The task is to find the biaxial strain in the (001) plane at which CsO2 (I4/mmm) has a strain normal to the plane of 0.182 %, to within 0.030 %. The calculations use PBEsol in the unnamed code. For this question, results exist at -2, -1, +1 and +2 % only.

Run one is made at +2 %. It gives -0.310 %.
The value so far is too low. Since a crystal that is stretched in a plane usually gets thinner across it, the next setting to try is +1 %, which gives -0.155 %.
A straight line through the last two runs reaches the target at about -1.2 %. The nearest available setting is -1 %, which gives 0.190 %.
This is within the tolerance, so the search ends here.